For 11 crystals of two elements, the question is which one has an effective electron mass of 0.434 mₑ, give or take 0.030 mₑ. The effective electron mass of each candidate is calculated in turn with GLLB-SC in GPAW. For the crystal structures, a prior relaxation with PBEsol was used.

Listed below is the band gap of the candidates, as found in earlier calculations.

\begin{tabular}{lr}
\hline
candidate & band gap (eV) \\
\hline
SiTe2 (I-42d) & 1.56 \\
BeF2 (P6\_222) & 14.57 \\
AlP (zinc blende) & 2.77 \\
Na2S (antifluorite) & 5.70 \\
CsO (P6\_3/mmc) & 4.93 \\
CdTe (zinc blende) & 1.46 \\
SrS (rock salt) & 4.87 \\
Li2Te (antifluorite) & 4.28 \\
TeSe5 (C2) & 0.63 \\
MgO (wurtzite) & 6.93 \\
ZnS (P6\_3mc) & 3.79 \\
\hline
\end{tabular}

Within crystals of two elements, earlier results point to a larger effective electron mass for those with a larger band gap, in most cases. This serves as a guide in the search.

Starting with ZnS, the calculation gives 0.206 mₑ. With the result too low, CsO follows, having a larger band gap of 4.93 eV. It gives 1.591 mₑ. Drawing a straight line through the last two points, the target lies near a band gap of 3.98 eV. The closest candidate left is Li2Te, at 4.28 eV, with a result of 0.364 mₑ. Since the value is below the target, a candidate with a larger band gap is chosen: SrS, at 4.87 eV. Its result is 0.445 mₑ. The search ends here, since this crystal meets the target of 0.434 mₑ.